Calculations with PET-MAD-S 1.6 in UPET were performed for one candidate at a time, in order to identify among 11 crystals of space group Imm2 one whose transverse speed of sound is 3.03 km/s, within 0.05 km/s. For all candidates, the mean atomic mass is known in advance, as listed below.

```json
[
  {"candidate": "AlGa6InSb6As2", "mean atomic mass (u)": 90},
  {"candidate": "InAu2Sb3", "mean atomic mass (u)": 146},
  {"candidate": "GaInBSb3", "mean atomic mass (u)": 93},
  {"candidate": "In3AsP2", "mean atomic mass (u)": 80},
  {"candidate": "Ge4Sn", "mean atomic mass (u)": 82},
  {"candidate": "Al3Sb2As", "mean atomic mass (u)": 67},
  {"candidate": "TiAg3", "mean atomic mass (u)": 93},
  {"candidate": "Al2In3P5", "mean atomic mass (u)": 55},
  {"candidate": "Al6InAs6P", "mean atomic mass (u)": 54},
  {"candidate": "Cu2GeSe2S", "mean atomic mass (u)": 65},
  {"candidate": "Zr2Hf2NbC3N2", "mean atomic mass (u)": 70}
]
```

Among crystals of space group Imm2, a higher mean atomic mass has been found in earlier results to go mostly with a lower transverse speed of sound, and the choice of candidates was guided accordingly.

The search was begun with In3AsP2, for which 2.36 km/s was obtained. A crystal with a lower mean atomic mass was needed after this low value, and Al2In3P5, at 55 u, was calculated, giving 3.05 km/s. Since the result corresponds to the target of 3.03 km/s, this crystal was taken as the one sought.